Calculations with PBEsol in VASP serve to find the biaxial strain in the (001) plane at which the volume per atom of Fe7NiPt8 (Cmmm) equals 13.233 Å³ within 0.040 Å³. Calculations are available only at -3, -2, -1 and 0 %.

The first run, at 0 %, gives 13.330 Å³. It is known that stretching a crystal usually gives it more volume. As the current value is too high, the next run uses -1 % and gives 13.150 Å³. Between the neighbouring settings -1 % and 0 % the value passes through the target of 13.233 Å³, but neither result is within the tolerance. Of the two, -1 % comes closest, with 13.150 Å³. Interpolating linearly, the target would be reached near -0.5 %.